**A crystal with a chosen band gap among crystals with the cubic perovskite structure**

The question is which of 9 crystals with the cubic perovskite structure reaches a band gap of 5.11 eV, within 0.08 eV. Each candidate is calculated in turn, with G0W0@LDA in ABINIT. The crystal structures were relaxed beforehand with PBE, a different method.

For every candidate, the mean atomic mass is known in advance. It is listed below.

| candidate | mean atomic mass (u) |
|---|---|
| BaZrO3 | 55.31 |
| RbCdCl3 | 60.85 |
| SrTiO3 | 36.70 |
| SrZrO3 | 45.37 |
| CaHfO3 | 53.31 |
| LiTaO3 | 47.18 |
| CaSiO3 | 23.23 |
| TlCdCl3 | 84.63 |
| SnPbO3 | 74.78 |

For crystals with the cubic perovskite structure, earlier results link mean atomic mass and band gap. A higher mean atomic mass mostly comes with a smaller band gap. The choice below follows this.

Run 1 is for TlCdCl3. It gives 3.65 eV. Below the target. Next candidate: RbCdCl3, with a lower mean atomic mass of 60.85 u. Result: 3.67 eV. The result is too low. Next is a crystal with a lower mean atomic mass: SrZrO3, with 45.37 u. It gives 5.09 eV. The run for SrZrO3 gives 5.09 eV. The target is met. Total: three runs.